Which biaxial strain in the (0001) plane gives Fe3Co2Ni (P-3m1) a volume per atom of 11.63 Å³? A deviation of up to 0.03 Å³ is accepted. The volume per atom is calculated with EAM in LAMMPS. The available settings are 0, +0.75, +1.5 and +2.25 %. No others can be computed.

A first calculation at 0 % gives 11.42 Å³. So far the result is too low. We know that stretching a crystal usually gives it more volume. That points to +0.75 %, which gives 11.55 Å³. Assuming a straight line through the last two runs, the target falls at about +1.21 %. The nearest setting, +1.5 %, gives 11.68 Å³. Between +0.75 % and +1.5 % there is no further setting to try. Their results enclose 11.63 Å³ but lie outside the tolerance. +1.5 % comes closest, with 11.68 Å³. Interpolating gives roughly +1.21 %.